This section describes a search for the share of Hf replaced by Zr at which the calculated density of Hf3WO8 (P-4m2) equals 7.39 g/cm³ within 0.20 g/cm³. All runs used r2SCAN+D3(BJ) as implemented in the unnamed code. Runs are available at 0, 33.3, 66.7 and 100 % and at no other settings.

At 33.3 %, the calculated value is 9.82 g/cm³. The value exceeds the target. To establish the direction of change, we ran a second calculation at 0 %, which yields 10.99 g/cm³. The previous step increased the deviation from the target. The next setting, 66.7 %, lies on the opposite side and gives 8.66 g/cm³. The previous step fell short of the target while moving the right way. The next setting, 100 %, gives 7.51 g/cm³. This lies within the tolerance, and the search ends here.